### Tuning the effective hole mass of SnSeS (Cm) by strain along [010] under uniaxial stress

I now ask what strain along [010] under uniaxial stress brings the effective hole mass of SnSeS (Cm) to 0.752 mₑ, allowing a tolerance of 0.010 mₑ. To find out, I carried out a series of PBE+D3(BJ) calculations in GPAW 26.7.0. The available data are limited to the settings -2, -1, 0 and +2 %.

The run at 0 %, with which I began, gives 0.563 mₑ. As the value is too low and its dependence on the setting is not yet known, I made a second run at +2 %. It gives 0.755 mₑ. That is close enough to 0.752 mₑ, and the search is complete. By interpolation, the setting that gives exactly 0.752 mₑ lies near +1.97 %.